Which biaxial strain in the (001) plane puts the strain normal to the plane of VCuSeS (Pmm2) at 0.74 %, allowing 0.20 % either way? Runs with PBEsol in GPAW 26.7.0 provide the answer. Runs were possible at a fixed set of values, namely -1, -0.5, +0.5 and +1 %.

We start at -1 %. The result is 1.52 %.

A known effect guides the next step: a crystal that is stretched in a plane usually gets thinner across it. The value so far is too high. So the search moves to -0.5 %. That run gives 0.75 %.

It lies within the tolerance of the target. No further run is needed.